### Matching a set effective electron mass within a group of crystals that contain oxygen

The search looks among 11 crystals that contain oxygen for one with an effective electron mass of 0.415 mₑ, within 0.040 mₑ. Each candidate is calculated in turn with optB88-vdW in CP2K.

The band gap of every candidate is known from earlier calculations. It is listed in the following table.

```
candidate         band gap (eV)
GeO2 (P6_222)               3.0
RbLiTa2O6 (Pmm2)            2.3
TiO2 (P6_222)               3.3
ZrHf3O8 (Cmmm)              3.5
Ba2TiSnO6 (Amm2)            1.7
NaInO2 (R-3m)               1.9
HfO2 (I4_1/amd)             4.5
SnO2 (C2/c)                 1.0
TiO2 (P2_1/c)               2.2
CaSnB2O6 (R-3)              3.7
GeSn3O8 (P2/m)              0.4
```

In crystals that contain oxygen, the band gap and the effective electron mass mostly rise together, as earlier results show. Those with a larger band gap thus tend to have a larger effective electron mass. This guided the search.

1. The search starts with TiO2 (P2_1/c). The result is 1.996 mₑ.
2. The value is too high. The search moves to a smaller band gap. SnO2, with 1.0 eV, gives 0.284 mₑ.
3. This is too low. A crystal with a larger band gap is next. This is Ba2TiSnO6, with a band gap of 1.7 eV. It gives 0.413 mₑ.

This crystal is therefore the one sought.